Using G0W0@PBE in VASP, I search for the biaxial strain in the (001) plane at which the band gap of SnPb3O4 (I4mm) equals 1.432 eV, within 0.020 eV. For the structures themselves I relied on a prior relaxation with rev-vdW-DF2. The settings at which I am able to carry out runs are -2.4, -1.2, 0, +1.2 and +2.4 %.

I begin at 0 %, which gives 1.329 eV.
Since the result lies below the target and one run says nothing about the direction, I add a run at +2.4 %, which gives 1.505 eV.
From the last two runs, a straight line suggests about +1.4 %. I take +1.2 %, the nearest available setting, which gives 1.427 eV.
That meets the tolerance, and the search is complete.